Which of 10 crystals with the half-Heusler structure that contain nitrogen reaches a formation energy of 0.73 eV/atom within 0.10 eV/atom? I address this with PBEsol calculations in VASP 6.6.1, one candidate after another. I start from the volume per atom values of the candidates, known from earlier calculations and collected in the following table.

```
candidate,volume per atom (Å³)
ZnAgN,13.10
LiZnN,9.56
NaZnN,12.24
SnNF,11.91
HfNF,11.07
LiHgN,13.34
ZnCuN,10.76
LiCdN,12.48
LiMgN,10.20
TiNF,9.65
```

In earlier results for crystals with the half-Heusler structure that contain nitrogen, candidates with a larger volume per atom mostly showed a higher formation energy. I choose the next candidate accordingly.

LiMgN is calculated first and gives -0.73 eV/atom. The value lies below the target, so I select NaZnN, with a larger volume per atom of 12.24 Å³. I find 0.20 eV/atom. Since the value is too low, the next candidate should have a larger volume per atom. I take ZnAgN (13.10 Å³), which yields 0.72 eV/atom. I therefore take this crystal as the one I was looking for, since its result meets the target within the tolerance. In total I made three runs.